### Strain along [11-20] under uniaxial stress needed for a given uniaxial stress of Se (P3_221)

For Se (P3_221), the strain along [11-20] under uniaxial stress is adjusted until the uniaxial stress comes to 0.290 GPa, within 0.030 GPa. The uniaxial stress is calculated with PBE+D3(BJ) in GPAW. Runs are available only at -1.6, -0.8, +0.8 and +1.6 %.

The search starts at -1.6 %. The result is -0.414 GPa. The last result was too low. The next setting was chosen on the side indicated by a known effect. That effect is that more stretching needs more tensile stress. With +0.8 %, the value is 0.190 GPa. The direction was right, and the step was too small. At +1.6 %, further on, the result is 0.349 GPa. The search ends without a match. The target of 0.290 GPa falls between the results for +0.8 % and +1.6 %. These are adjacent settings. Neither is within the tolerance. +1.6 % comes closest, at 0.349 GPa. Interpolating linearly gives about +1.30 %.